## Search among films that contain magnesium for a given ionisation energy

The task is to find which of 9 films that contain magnesium has an ionisation energy of 4.26 eV, within 0.05 eV. Single-candidate runs with PBE0@PBE in GPAW 26.7.0 are used. The calculations used structures previously relaxed with PBE.

Earlier calculations give the following values of the band gap for the candidates.

```
candidate        crystal structure    film  band gap (eV)
MgSiO3(10-11)                  R-3   7.9 Å           5.56
MgCdTe2(11-20)                 R3m  13.9 Å           3.03
Mg2CdO3(010)                  Immm   4.5 Å           3.85
SrMg2N2(11-20)               P-3m1   3.6 Å           2.12
MgPbSeS(11-20)                 R3m   8.1 Å           3.33
MgSiN2(11-20)                 P3m1   7.8 Å           3.71
Mg3TeSeS(11-20)               P3m1   6.4 Å           3.81
MgCd2O3(10-10)               P-3m1   5.6 Å           2.55
Mg2SO(110)                  P4/mmm   4.9 Å           5.17
```

Trend for films that contain magnesium from earlier results: larger band gap, mostly higher ionisation energy. The search follows this trend.

First, MgPbSeS(11-20) is calculated, giving 6.07 eV.

The result is too high. SrMg2N2(11-20), with a smaller band gap of 2.12 eV, follows and gives 4.25 eV.

This meets the target within the tolerance, and the search among the crystals ends here.